This entry follows a search among 11 crystals that contain tungsten for a formation energy of -0.1770 eV/atom, to within 0.0400 eV/atom. Each candidate was calculated in turn with PET-OMAD-S in UPET 0.3.1. Previous calculations already provide the mean nearest-neighbour distance for all candidates. They are collected in the table.

```json
[
  {"candidate": "TiVW2N2", "structure": "Imm2", "mean nearest-neighbour distance (Å)": 2.0259},
  {"candidate": "Zr2WMoSi4Ge4", "structure": "Pmm2", "mean nearest-neighbour distance (Å)": 2.7196},
  {"candidate": "W2MoSi4Ge2", "structure": "C2/m", "mean nearest-neighbour distance (Å)": 2.5975},
  {"candidate": "Ti2W2Si3Ge", "structure": "Pmm2", "mean nearest-neighbour distance (Å)": 2.6014},
  {"candidate": "W3Mo2", "structure": "Fmmm", "mean nearest-neighbour distance (Å)": 2.7173},
  {"candidate": "WP2", "structure": "Cmc2_1", "mean nearest-neighbour distance (Å)": 2.2734},
  {"candidate": "WGeSn", "structure": "C2/m", "mean nearest-neighbour distance (Å)": 2.7184},
  {"candidate": "CaHf2W2S6", "structure": "P4/mmm", "mean nearest-neighbour distance (Å)": 2.4983},
  {"candidate": "Ta4NbWC2N4", "structure": "Imm2", "mean nearest-neighbour distance (Å)": 2.0756},
  {"candidate": "WMo", "structure": "P4/nmm", "mean nearest-neighbour distance (Å)": 2.7187},
  {"candidate": "NbW4", "structure": "I4/mmm", "mean nearest-neighbour distance (Å)": 2.7333}
]
```

Earlier results for crystals that contain tungsten show that those with a larger mean nearest-neighbour distance mostly have a higher formation energy. This guides the choice of the next candidate.

A first calculation for WGeSn yields a formation energy of 0.1902 eV/atom.

Since the value is too high, the next candidate should have a smaller mean nearest-neighbour distance. That is CaHf2W2S6, at 2.4983 Å, and it yields -0.9861 eV/atom.

A straight-line estimate through the last two results lands at a mean nearest-neighbour distance of about 2.6497 Å. Since Ti2W2Si3Ge, at 2.6014 Å, is closest among the rest, it was run next and gave -0.3310 eV/atom.

The value falls short, which points to a crystal with a larger mean nearest-neighbour distance. Next is W3Mo2 (2.7173 Å), giving -0.0002 eV/atom.

After four runs, the search stops without a match. Going by the results so far and the rule that guided the search, the crystal we want should have a mean nearest-neighbour distance between 2.6014 Å and 2.7173 Å, but none of the candidates not yet computed falls in that range. The closest result came from Ti2W2Si3Ge, at -0.3310 eV/atom.